The goal is the strain along [100] under uniaxial stress at which Sr2ZrRuO6 (I4/m) has a density of 5.989 g/cm³, to within 0.004 g/cm³. Each run uses PBEsol in Quantum ESPRESSO 7.5. Calculations can be done for 0, +1.2, +2.4 and +3.6 % and for no other setting.

At 0 %, the result is 6.018 g/cm³.

The value so far is too high. Since stretching a crystal usually lowers its density, the next setting is +2.4 %. It gives 5.958 g/cm³.

A straight line through the last two runs reaches the target near +1.2 %. The nearest available setting is +1.2 %, which gives 5.988 g/cm³.

At +1.2 % we have 5.988 g/cm³, close enough to 5.989 g/cm³. The search ends after three runs.